Using VASP 6.6.1 with PBEsol, runs at several values of the share of Si replaced by Ge are made until the band gap of Si2SnC3 (P3m1) is within 0.04 eV of 0.82 eV. Runs are available only at the following settings: 0, 16.7, 50, 83.3 and 100 %.

The first calculation is done at 0 % and comes out at 0.63 eV. The search started at one end of the range of settings. That first value was too low, so the search has to head the other way. Trying 50 % gives 0.90 eV. The target sits between what 0 % and 50 % give, so the run at 16.7 % comes next and yields 0.72 eV. Between 16.7 % and 50 % there is no available setting, and neither of them comes within the tolerance of the target. The target, 0.82 eV, still lies between their two results. The closer of the pair is 50 %, at 0.90 eV, and a straight-line estimate places the target at about 35 %.